We wish to identify which of 10 crystals of space group P6_3/mmc that contain germanium comes within 6 GPa of a Young's modulus of 66 GPa. Each candidate is calculated separately in MACE with MACE-MPA-0.

Before we begin, it is helpful to see the volume per atom of each candidate. The values in the table come from earlier calculations.

| candidate | volume per atom (Å³) |
|---|---|
| LiAgGe | 17.18 |
| LiAuGe | 17.00 |
| TaGe | 21.81 |
| Ti2InGe | 19.18 |
| TiGe | 21.68 |
| LaMoGe3 | 20.06 |
| CoIrGe | 13.09 |
| Ru3Ge | 14.06 |
| W2GeC | 13.00 |
| VCoGe | 12.37 |

To choose among the candidates, we can draw on earlier results for crystals of space group P6_3/mmc that contain germanium. In these, crystals with a larger volume per atom mostly have a lower Young's modulus.

We begin with TaGe. Its Young's modulus comes out as 46 GPa. We are below the target, so we look for a smaller volume per atom. The choice falls on LaMoGe3, with 20.06 Å³, which gives 134 GPa. A linear estimate from the last two results suggests a volume per atom of roughly 21.41 Å³. Among those left, TiGe is the nearest, at 21.68 Å³. Its result is 66 GPa. With this result we have found the crystal we were looking for, and no further candidates need to be examined.